I search 11 films that contain germanium for a work function of 4.413 eV, within 0.020 eV, calculating each candidate in turn with PBE in Quantum ESPRESSO. I list below the known mean nearest-neighbour distance of the candidates, as obtained in earlier calculations.

```
candidate       crystal structure                     film  mean nearest-neighbour distance (Å)
TiNbGe4(110)                 F222                    8.7 Å                                 2.61
CoNiSiGe(010)              Pmn2_1                   15.9 Å                                 2.31
ScTaGe4(110)                 F222                    6.7 Å                                 2.59
RhGe(001)                       –  10 Å, Ge at the surface                                 2.47
MnNi2Ge(110)              Heusler                    8.2 Å                                 2.47
TiSiGe(010)                  Imm2                    7.0 Å                                 2.66
TiTaSi3Ge(100)                 C2                    6.4 Å                                 2.56
CoAuGe2(100)               Pmn2_1                    5.5 Å                                 2.38
TaWSi2Ge2(100)                  –   8 Å, Ge at the surface                                 2.61
NiPtGe2(010)               Pmc2_1                    6.1 Å                                 2.42
NiPdGe2(100)               Pmn2_1                    7.1 Å                                 2.39
```

For films that contain germanium, earlier results link a larger mean nearest-neighbour distance to a lower value of work function in most cases. I pick candidates with this in mind. The first candidate is CoAuGe2(100), with a work function of 4.508 eV. That is too high, so I take a crystal with a larger mean nearest-neighbour distance next: NiPtGe2(010), whose mean nearest-neighbour distance is 2.42 Å. It gives 4.706 eV. The rule of thumb fails for NiPtGe2(010): its result is further from the target. So the mean nearest-neighbour distance does not settle it, and I keep searching. Since the value lies above the target, we choose a larger mean nearest-neighbour distance and calculate ScTaGe4(110) (2.59 Å), which gives 4.407 eV. This is the crystal I was looking for, so the search ends here.